At what strain along [0001] under uniaxial stress does the minimum direct gap of YAl3O6 (R3) come to 5.894 eV, within 0.008 eV? This is settled by calculations with r2SCAN in the unnamed code. No settings other than 0, +0.75, +1.5 and +2.25 % were accessible to the calculations.

Starting at +0.75 %, the result is 5.948 eV.

This is too high, and a single run does not show which way to go, so a second run is made at +1.5 %. It gives 5.998 eV.

Drawn through the last two runs, a straight line meets the target at about -0.06 %. The next run is at 0 %, the nearest setting, and gives 5.892 eV.

This lies within the tolerance, and the search ends after three runs.